# Finding a set density of states near the Fermi level among crystals that contain nitrogen

This search covers 14 crystals that contain nitrogen. The target density of states near the Fermi level is 0.43 states/eV per atom, within 0.01 states/eV per atom. Candidates are calculated one after the other with PBE+D3(BJ) in VASP 6.6.1.

Known mean atomic mass of the candidates:

```
candidate	structure	mean atomic mass (u)
B2SbN	Cmm2	39
AlInSbN	R3m	69
Zn2N	R-3m	48
Ba2N	R-3m	96
CuSe2C2N2	P-1	39
AlBSbN	Pmm2	43
GaB3PN3	P3m1	22
MgSe3N	R-3	55
InB3P2N2	Cm	30
InB3SbN3	Pmm2	39
AlCuNCl	R3m	35
WMoI2N2	P-6m2	94
CaTe3N	R-3	87
AuBiNF	P3m1	110
```

For crystals that contain nitrogen, earlier results link mean atomic mass and density of states near the Fermi level. A higher mean atomic mass mostly comes with a higher density of states near the Fermi level. The choice below follows this.

Ba2N is calculated first. The density of states near the Fermi level is 0.64 states/eV per atom. Above the target. Next candidate: Zn2N, with a lower mean atomic mass of 48 u. Result: 0.28 states/eV per atom. A straight line through the last two results puts the target at a mean atomic mass of about 68 u. Closest among those left is AlInSbN (69 u), which gives 0.22 states/eV per atom. This step went away from the target, although the rule of thumb said otherwise. So the mean atomic mass does not explain everything. AlInSbN is set aside, and the search continues. Since the value lies below the target, we turn to a crystal with a higher mean atomic mass, namely WMoI2N2 with 94 u, and obtain 0.43 states/eV per atom. The result is within the tolerance. This crystal is the answer. The search took four runs.